We sought the crystal among 9 crystals that contain lithium whose mean nearest-neighbour distance is 2.751 Å, within 0.040 Å. The mean nearest-neighbour distance was calculated for one candidate at a time with PET-OMAD-S in UPET 0.3.1.

The candidates and their known mean atomic mass are listed below.

```
candidate  structure  mean atomic mass (u)
LiZn2Au      Heusler                    84
Li2HgSn        F-43m                    83
Li2HCl        P4/mbm                    13
LiZrPt2      Heusler                   122
LiMgPt6       P4/mmm                   150
LiC6          P6/mmm                    11
LiH         P6_3/mmc                     4
Li2CdAg        F-43m                    59
LiCoO2          R-3m                    24
```

For crystals that contain lithium, earlier results indicate that the mean nearest-neighbour distance is mostly larger where the mean atomic mass is higher. The choice of candidates follows this trend.

For the first candidate, LiC6, the mean nearest-neighbour distance came out as 1.563 Å. The last result fell short of the target. We therefore moved to a higher mean atomic mass and calculated LiMgPt6 (150 u), obtaining 2.712 Å. It is therefore the crystal that was looked for. The search required two runs.